Finding a target elastic constant C44 among crystals of space group P-6 that contain nitrogen

Target: elastic constant C44 equal to 88.10 GPa within 3.00 GPa, among 12 crystals of space group P-6 that contain nitrogen. Method MACE-MPA-0, code MACE 0.3.16, one candidate per run. The table lists the mean nearest-neighbour distance for each candidate, from previous calculations.

| candidate | mean nearest-neighbour distance (Å) |
|---|---|
| TaNb5N6 | 2.08 |
| Zr3Si3N8 | 1.84 |
| TaCrWN3 | 2.03 |
| TiTaN2 | 2.05 |
| HfMoCN | 2.09 |
| Ti3Si3N8 | 1.79 |
| Ta2NbN3 | 2.07 |
| Hf3Si3N8 | 1.83 |
| TaNb4VN6 | 2.07 |
| TaWMoN3 | 2.05 |
| TaCrN2 | 2.01 |
| Ge3Sn3N8 | 1.91 |

Previous results for crystals of space group P-6 that contain nitrogen say that a larger mean nearest-neighbour distance mostly means a higher elastic constant C44, at least within this group. The search relies on that.

The first run, for TiTaN2, gives 99.94 GPa. Too high, so next a crystal with a smaller mean nearest-neighbour distance: TaCrN2 (2.01 Å), which gives 94.57 GPa. Too high. Moving to a smaller mean nearest-neighbour distance, I ran Ge3Sn3N8 (mean nearest-neighbour distance 1.91 Å) and got 38.71 GPa. Result after three runs: no hit. Based on the values so far and the search rule, the crystal being sought should have a mean nearest-neighbour distance between 1.91 Å and 2.01 Å, but none of the untried candidates falls in that range. Closest was TaCrN2 at 94.57 GPa.